### Which biaxial strain in the (001) plane gives the target density for CaSi (Cmcm)

The question was at which biaxial strain in the (001) plane the density of CaSi (Cmcm) reached 2.39 g/cm³, within 0.01 g/cm³. I answered it with calculations using PBEsol in VASP. Only the settings -0.8, 0, +0.8 and +1.6 % were available for runs, so I could not check anything in between.

The first run, at 0 %, gave 2.45 g/cm³. With the result too high, I used the fact that stretching a crystal usually lowers its density to pick the side of the next step. +1.6 % gave 2.39 g/cm³. That was within the tolerance of the target, so the search stopped there.